We vary the pressure for ZrPCl (P-4m2). The goal is a lattice parameter c of 6.257 Å, within 0.003 Å. The calculations use LDA in Quantum ESPRESSO. Only a fixed set of settings is available. These are 0, 0.5, 1 and 2 GPa.

The first run is at 0 GPa. It gives 6.286 Å.

Our value is too high. It is known that pressure usually shortens the lattice parameters. This points to 0.5 GPa as the next setting. With 0.5 GPa, the value is 6.273 Å.

A linear estimate from the last two runs points to about 1.12 GPa. We take the nearest setting, 1 GPa. The result is 6.259 Å.

The value lies within the tolerance. We stop after three runs.

All runs just described are gathered in the table below. Read it from top to bottom to follow the order of the work.

| pressure (GPa) | c (Å) |
|---|---|
| 0 | 6.286 |
| 0.5 | 6.273 |
| 1 | 6.259 |